The task is to find the strain along [0001] under uniaxial stress at which SiGe3 (P-6m2) has a mean nearest-neighbour distance of 2.4406 Å, to within 0.0010 Å. Calculations with PBE, performed in VASP, provide the answer. Calculations can be carried out only at the following settings: -2, -1, 0, +1 and +2 %.

A first calculation is made at +2 %. The result is 2.4577 Å. The value obtained so far is too high. Since stretching a crystal usually moves its atoms apart, the next run uses +1 %, which gives 2.4519 Å. From the last two runs, a linear estimate gives about −0.9 %. The next run is made at −1 %, the setting closest to it, with the result 2.4410 Å. This result lies within the tolerance of the target, and the search ends here.

The table below lists all runs described above, in the order in which they were carried out.

```
strain (%),mean nearest-neighbour distance (Å)
2,2.4577
1,2.4519
-1,2.4410
```